Calculations with r2SCAN in the unnamed code were used to find the pressure at which GaP (wurtzite) has a change in volume per atom of -1.7 %, within 0.1 %. No runs can be made at settings other than 0.5, 1, 1.5 and 2 GPa.

The search was started at 1 GPa, where -1.1 % was obtained. Too high a value was obtained, and one run does not show which way to go. A second run at 2 GPa gave -2.2 %. A straight line through the last two runs reaches the target at about 1.55 GPa. The nearest available setting, 1.5 GPa, was run next and gave -1.6 %. The target is met at 1.5 GPa, where -1.6 % was obtained. Three runs were needed in all.